A target extinction coefficient at 193 nm among crystals of three elements

Among 12 crystals of three elements, we look for one with an extinction coefficient at 193 nm of 0.642, to within 0.060. Each candidate is calculated in turn with r2SCAN, using VASP 6.6.1.

Before choosing, we list the band gap of each candidate, which earlier calculations have already provided.

| candidate | structure | band gap (eV) |
|---|---|---|
| CaHF | P-43m | 4.16 |
| MgCd7Si4 | P-43m | 0.00 |
| TiGeO4 | I-4 | 4.58 |
| ScCuS2 | I-42d | 1.30 |
| Bi2TeO6 | Cmce | 2.00 |
| AgGaS2 | I4/mcm | 0.34 |
| AlGa7C6 | Pm | 0.71 |
| Ca3SnO | Pm-3m | 0.15 |
| ZrV3N4 | Pm-3m | 0.00 |
| CsPbI3 | Cmcm | 2.77 |
| TlCuS2 | P-4m2 | 0.00 |
| Al7InP8 | P-3m1 | 0.00 |

Among crystals of three elements, a larger band gap has mostly gone with a lower extinction coefficient at 193 nm in earlier results. We use this to decide which candidate to try.

We start with MgCd7Si4, which gives 1.991.

Since the value is too high, we pick a candidate with a larger band gap. That is CsPbI3, at 2.77 eV, which yields 0.625.

This crystal satisfies the requirement, and we can stop after two runs.